For TiPt (CsCl type), the aim is to find the pressure at which the mean nearest-neighbour distance becomes 2.729 Å, within 0.002 Å. This was done with MEAM, using LAMMPS. I should say that runs are possible at 0, 3, 6 and 9 GPa and at nothing in between.

At 0 GPa, the first calculation gave 2.754 Å. The value so far is too high. Since pressure usually brings the atoms closer together, the next setting belongs on the side that corrects this, so I tried 3 GPa, which gives 2.741 Å. The linear estimate from the two latest runs is about 5.8 GPa. At 6 GPa, the nearest setting available, the result was 2.729 Å. This result is close enough to 2.729 Å, so no further runs are needed. The search took three runs in total.